Using GPAW 26.7.0 at the PBE+D3(BJ) level, we search for the share of Se replaced by Te that brings the lattice parameter b of Mo4Se3S5 (Pm) to 3.272 Å within 0.004 Å. The accessible settings are limited to 0, 33.3, 66.7 and 100 %.

Initially, at 66.7 %, the value is 3.247 Å.

The value falls short of the target. Since a single run gives no direction, we try 100 % next, obtaining 3.273 Å. The result agrees with the target of 3.272 Å within the tolerance, and the search is complete.